Calculations with PBEsol, performed in ABINIT 10.8.3, were used to establish at which share of Na replaced by Li the volume per atom of NaNO2 (Imm2) came to 12.2 Å³ within a tolerance of 0.2 Å³. The calculations were restricted to 0, 33.3, 66.7 and 100 %, and no other settings were available.

At 0 %, the initial calculation yielded 13.3 Å³. Because the opening run sat at an extreme of the range and its result exceeded the target, the search continued from the one side left open. Setting 33.3 % was tried next and yielded 12.3 Å³. This met the target of 12.2 Å³ within the tolerance, and no further runs were made.